## Adjustment of pressure to obtain a given volume per atom in LiF (rock salt)

The search described here concerns the pressure at which the volume per atom of LiF (rock salt) attains 7.57 Å³, allowing a deviation of 0.04 Å³. It relies on calculations with rSCAN, run in VASP 6.6.1. For this purpose, computations are limited to the values 0, 2.5, 5, 7.5 and 10 GPa.

An initial calculation at 0 GPa yields 7.78 Å³.

It is known that pressure lowers the volume per atom. As the value at this stage is too high, the search proceeds to 5 GPa, which gives 7.37 Å³.

According to a linear estimate from the last two runs, the target lies at about 2.6 GPa. The calculation is carried out at 2.5 GPa, the nearest available setting, and produces 7.57 Å³.

This agrees with the target within the tolerance, so no further calculation is required.